# Data on Ba3Al2Si2 (Immm): in-plane stress versus biaxial strain in the (100) plane

At which biaxial strain in the (100) plane does the in-plane stress of Ba3Al2Si2 (Immm) come to −2.78 GPa, within 0.20 GPa? The question was answered with PBEsol calculations carried out in GPAW. Runs are available at -3, -1.5, +1.5 and +3 % and at no other settings, which means the setting in question can only be one of these.

Starting at +1.5 %, the calculation gives 1.16 GPa.
It is known that more stretching needs more tensile stress. With the current value too high, this pointed the search toward −1.5 %, and the run there gave −1.29 GPa.
Drawing a straight line through the two most recent points puts the target at roughly −3.3 %, and the run at −3 %, the nearest available setting, yields −2.67 GPa.
This lies within the tolerance, so the search ends here after three runs.